Pressure and the band gap of CaHf2PbO6 (P4/mmm)

For CaHf2PbO6 (P4/mmm), the question was at which pressure its band gap would equal 3.252 eV, within 0.005 eV. It was answered with PBE calculations run in CP2K. No runs were possible at settings other than 0, 1.5, 3 and 6 GPa.

The starting point was 0 GPa, where the value came out as 3.152 eV. The value from the first run, made at the edge of the available settings, was too low. This left settings on one side only. 3 GPa came next and gave 3.218 eV.

From the last two runs, a linear estimate placed the target near 4.5 GPa. The closest setting that could be used was 6 GPa, where the value was 3.253 eV. That value was close enough to 3.252 eV, and the search stopped there, having taken three runs.